Among 15 crystals of space group R3, I searched for one with a maximum zone-centre phonon frequency without LO shift of 346 cm⁻¹, within 30 cm⁻¹. The calculations used PET-OMat-S+D3(BJ) in UPET 0.3.1, one candidate per run.

Each candidate's bulk modulus is known from earlier calculations, as follows:

| candidate | bulk modulus (GPa) |
|---|---|
| TiPbI6 | 12 |
| Li2TaSbO6 | 146 |
| TiPbBr6 | 13 |
| BiSbI6 | 11 |
| LuScCl6 | 15 |
| Sr2CaGa3Si3H3 | 57 |
| SnPbCl6 | 12 |
| AlGa4InSb6 | 48 |
| Li2WSnO6 | 135 |
| Li7VO6 | 106 |
| TiPbCl6 | 13 |
| Zr3Ge3N8 | 58 |
| AlGa4InAs6 | 64 |
| Si3Ge3N8 | 224 |
| In8As7P | 55 |

I went by a trend seen in earlier results for crystals of space group R3. Those with a higher bulk modulus mostly have a higher maximum zone-centre phonon frequency without LO shift. The search began with AlGa4InSb6. That gives 310 cm⁻¹. The value is too low. Next came In8As7P, with a higher bulk modulus of 55 GPa. That gives 300 cm⁻¹. With In8As7P, the rule of thumb failed. Other factors besides bulk modulus matter here. Since the result is too low, the next candidate has a higher bulk modulus. For AlGa4InAs6 (64 GPa), we obtain 357 cm⁻¹. That settles it, after three runs in total.